Among 14 crystals of space group P3m1, we look for one whose effective electron mass comes to 0.17 mₑ, with a tolerance of 0.01 mₑ. We compute the effective electron mass candidate by candidate, using GLLB-SC in GPAW 26.7.0. The calculations use crystal structures that we relax beforehand with PBE.

Earlier calculations give the minimum direct gap of each candidate, as listed below.

| candidate | minimum direct gap (eV) |
|---|---|
| Zn2TeSe | 0.962 |
| Zn3CdS4 | 2.805 |
| ZnCd3Se4 | 1.364 |
| Be3HgS4 | 2.003 |
| CdPbSeS | 2.304 |
| MgZn3Se4 | 2.425 |
| SiGePb2C4 | 0.458 |
| ScGaIn2N4 | 1.707 |
| Zn2CdHg3S6 | 0.949 |
| AlGaInP3 | 1.818 |
| Cd5PbSe6 | 1.773 |
| Zn3SeS2 | 2.560 |
| MgZnCdS3 | 3.075 |
| Zn2Be2SeS3 | 3.368 |

Among crystals of space group P3m1, a larger minimum direct gap mostly goes with a larger effective electron mass, according to earlier results. This guides which candidate I pick next. Our first calculation treats MgZn3Se4 and gives an effective electron mass of 0.14 mₑ. To raise the result, we look for a crystal with a larger minimum direct gap. Zn3CdS4, at 2.805 eV, gives 0.19 mₑ. A linear estimate from the last two results points to a minimum direct gap of about 2.653 eV. Zn3SeS2 comes closest among those left, with 2.560 eV, and gives 0.17 mₑ. The search stops here, after three runs, because this crystal meets the target closely enough.